To identify which of 11 crystals with the rock-salt structure had a minimum direct gap of 10.71 eV within 0.20 eV, the candidates were calculated individually with G0W0@PBEsol in VASP 6.6.1. The crystal structures had been relaxed beforehand with PBEsol.

The mean atomic mass of each candidate was already known and is listed in the following table.

```
candidate  mean atomic mass (u)
KI                        83.00
TlCl                     119.91
NaBr                      51.45
NaF                       20.99
NaCl                      29.22
LiBr                      43.42
BaO                       76.66
RbCl                      60.46
BaS                       84.70
KBr                       59.50
ZnO                       40.69
```

For crystals with the rock-salt structure, previous results indicated that the mean atomic mass and the minimum direct gap mostly moved in opposite directions, those with a higher mean atomic mass having a smaller minimum direct gap. This informed the selection. LiBr was calculated first, and its minimum direct gap was found to be 7.36 eV. The value lay below the target, so the search moved to a lower mean atomic mass. For NaF, with 20.99 u, the calculation gave 10.65 eV. This crystal satisfied the requirement of 10.71 eV, and the search closed after two runs.